# The density of states near the Fermi level of crystals that contain selenium and the search for a target value

We want to find which of 11 crystals that contain selenium has a density of states near the Fermi level of 0.69 states/eV per atom, within 0.02 states/eV per atom. We calculate the density of states near the Fermi level for one candidate at a time with optB88-vdW in CP2K. The crystal structures come from an earlier relaxation with rev-vdW-DF2.

We already know the mean atomic mass of all candidates, as the following table shows.

| candidate | mean atomic mass (u) |
|---|---|
| AlAgSb2Se5 (P3m1) | 86 |
| WSe3 (ReO3 type) | 105 |
| Ti2SeS3 (P3m1) | 45 |
| ZrWSeS3 (P3m1) | 75 |
| PdSe2 (CdI2 type) | 88 |
| ReWSe4 (P-6m2) | 114 |
| Fe2AsPSe6 (Cm) | 69 |
| TiPbSe2S2 (P3m1) | 80 |
| TaWSe4 (P-6m2) | 113 |
| PdSe2 (P6_3/mmc) | 88 |
| TiWSeS3 (P3m1) | 68 |

Among crystals that contain selenium, a higher mean atomic mass mostly goes with a higher density of states near the Fermi level, according to earlier results. This guides which candidate I pick next. For the first candidate, PdSe2 (P6_3/mmc), we obtain 0.56 states/eV per atom. To raise the result, we look for a crystal with a higher mean atomic mass. WSe3, at 105 u, gives 0.71 states/eV per atom. The search stops here, after two runs, because this crystal meets the target closely enough.